Target: a maximum zone-centre phonon frequency without LO shift of 787.3 cm⁻¹, within 20.0 cm⁻¹. Candidates: 12 crystals of space group I-42m. Method: SevenNet-0 in SevenNet, one candidate at a time.

The mean atomic mass is already known for each candidate:

\begin{tabular}{lr}
\hline
candidate & mean atomic mass (u) \\
\hline
ZnAg2PbS4 & 77 \\
KLaTi2O6 & 37 \\
K2CaSiO4 & 26 \\
SrCaTi2O6 & 32 \\
SrHfAl2O6 & 42 \\
NaLaSn2O6 & 50 \\
ZrAl2PbSe6 & 83 \\
ZnCu2PbS4 & 66 \\
ZrZnCu2Se4 & 75 \\
BaHf2SnO6 & 71 \\
Zn2InAgSe4 & 84 \\
ZrHf2TiS8 & 63 \\
\hline
\end{tabular}

The choice follows a trend seen in earlier results for crystals of space group I-42m. When the mean atomic mass is higher, the maximum zone-centre phonon frequency without LO shift is mostly lower. The search begins with ZnAg2PbS4, which gives 257.7 cm⁻¹. This is too low. So a crystal with a lower mean atomic mass is next: KLaTi2O6, with 37 u. It gives 764.7 cm⁻¹. A linear estimate from the last two results gives a mean atomic mass of about 35 u. The closest remaining candidate is SrCaTi2O6, at 32 u. The result is 779.5 cm⁻¹. This is the crystal the search looked for.